## Finding the biaxial strain in the (110) plane that gives TiAu4 (I4/m) a chosen density

What biaxial strain in the (110) plane brings the density of TiAu4 (I4/m) to 16.678 g/cm³? We accept anything within 0.020 g/cm³ and find it with PBEsol calculations in the unnamed code. The settings we can run are 0, +0.8, +1.6 and +2.4 %, and those are the only ones available to us.

The first run is at 0 %, and it gives 16.796 g/cm³.

The result is too high. It helps to recall that stretching a crystal usually lowers its density. Following that, we try +1.6 %, which gives 16.580 g/cm³.

The linear estimate from the last two runs is about +0.87 %. We take +0.8 %, the nearest setting we have, which gives 16.690 g/cm³.

That meets the target: at +0.8 % the value is 16.690 g/cm³, close enough to 16.678 g/cm³. It took three runs in total.

The table below lists every run from this section, in the order we ran them.

| strain (%) | density (g/cm³) |
|---|---|
| 0 | 16.796 |
| 1.6 | 16.580 |
| 0.8 | 16.690 |